### Searching crystals that contain aluminium for a target minimum direct gap

Using G0W0@PBE in VASP, the minimum direct gap is calculated candidate by candidate until one of the 9 crystals that contain aluminium comes within 0.1 eV of 1.9 eV. All structures were first relaxed with PBE, and these relaxed structures were used here.

The mean atomic mass is already known for every candidate and is listed below.

| candidate | mean atomic mass (u) |
|---|---|
| LaAl2BiO6 (P-3m1) | 50 |
| LiHf2AlO6 (Pmm2) | 49 |
| LaAlO3 (I4/mcm) | 43 |
| LiAlAs2O7 (C2) | 27 |
| AlGaSbP (P3m1) | 62 |
| AlAuAsI (R3m) | 106 |
| Al2GaAs3 (I-4m2) | 58 |
| Al3GaS6 (R3) | 34 |
| Al3SbAsP (Cm) | 51 |

Among crystals that contain aluminium, a higher mean atomic mass has mostly gone with a smaller minimum direct gap in earlier results, and the search uses this as a guide.

The search begins with AlAuAsI, which gives 1.7 eV. Too low. The search turns to AlGaSbP, whose mean atomic mass of 62 u is lower, and finds 0.8 eV. Contrary to the rule of thumb, AlGaSbP took the value further from the target. Clearly mean atomic mass does not decide everything, and the search continues. Since the value is below the target, a candidate with a lower mean atomic mass is chosen: LiHf2AlO6, at 49 u. Its result is 4.1 eV. A straight line through the last two results puts the target at a mean atomic mass of about 58 u. Of the remaining candidates, Al2GaAs3 comes nearest (58 u), and it gives 1.9 eV. This crystal is the one that was looked for, found after four runs.